For LuHfAlO5 (Amm2), the mean nearest-neighbour distance should come to 1.984 Å, within 0.001 Å, and the task is to find the pressure that does this. Calculations are made with MACE-MPA-0 in MACE 0.3.16. For reference, the settings that can be run are 0, 2, 4 and 6 GPa. Values in between cannot be computed directly.

First run: at 0 GPa, the value is 1.990 Å.

So far the result is too high. It is known that pressure usually brings the atoms closer together. That points to 2 GPa as the next setting, and it gives 1.984 Å.

The target of 1.984 Å is now met within the tolerance, so the search ends after two runs.